Calculations with PBE in VASP 6.6.1 are used to find the strain along [010] under uniaxial stress at which the mean nearest-neighbour distance of Fe2CoNi4Pd (C2/m) matches 2.5388 Å, with a tolerance of 0.0008 Å. Runs were possible at -1.5, -0.75, 0, +0.75 and +1.5 % only, and the discussion below is confined to these settings.

Beginning at -0.75 %, the first run returns 2.5293 Å.

At 0 %, the calculation gives 2.5341 Å. This setting was selected because the preceding value was too low and because stretching a crystal usually moves its atoms apart.

Drawing a straight line through the two most recent results, the target would be met at approximately +0.73 %. The calculation is therefore made at +0.75 %, the nearest available setting, and gives 2.5393 Å.

The deviation from the target is within the tolerance. The search is accordingly complete after three runs.